The task was to find, among 11 crystals of space group C2/m that contain selenium, one whose effective electron mass was 0.248 mₑ within 0.010 mₑ. Candidates were calculated one at a time with PBE in VASP. Values of band gap for all candidates were already available from earlier calculations:

```
candidate    band gap (eV)
Lu4HfSe4O4           0.915
LiTl2Bi3Se6          0.446
Ca4SeCI2             0.898
Lu4ZrSe4O4           0.670
Pb12TeSeS10          0.412
LuAlSe3              1.246
TlBiTeSe             0.392
Mg4ZnSe5             1.005
Cd2SeSO8             1.981
TlAg3Se2             0.343
Mg6ZnCdSe8           0.541
```

Earlier results for crystals of space group C2/m that contain selenium showed that those with a larger band gap mostly had a larger effective electron mass, and this guided the choice. For the first candidate, LiTl2Bi3Se6, the effective electron mass came out as 0.170 mₑ. Since the result was too low, we chose Lu4ZrSe4O4, with a larger band gap of 0.670 eV. It gave 0.301 mₑ. The linear estimate pointed to a band gap of about 0.579 eV. Among the remaining candidates, Mg6ZnCdSe8 was nearest with 0.541 eV, and it gave 0.225 mₑ. The search closed after three runs without a result. Judged by the values obtained and the rule guiding the search, the band gap sought lay between 0.541 eV and 0.670 eV. None of the candidates not yet computed fell within those limits. The closest value was 0.225 mₑ, for Mg6ZnCdSe8.